We search 11 crystals of the CsCl type that contain silicon for one whose lattice parameter a equals 2.943 Å within 0.020 Å. Each candidate requires a calculation with MACE-MPA-0, carried out in MACE 0.3.16.

For all candidates, the mean atomic mass is known in advance:

```
candidate,mean atomic mass (u)
NiSi,43.4
RuSi,64.6
HfSi,103.3
TaSi,104.5
MnSi,41.5
OsSi,109.2
FeSi,42.0
ZrSi,59.7
CrSi,40.0
PtSi,111.6
IrSi,110.2
```

Among crystals of the CsCl type that contain silicon, a higher mean atomic mass has mostly been found together with a larger lattice parameter a in earlier results. The search makes use of this.

1. The search opens with MnSi. Its lattice parameter a is 2.771 Å.
2. The result falls short of the target. The next candidate therefore has a higher mean atomic mass: RuSi (64.6 u), which gives 2.933 Å.

Since this is within the tolerance, this crystal is the one that was looked for.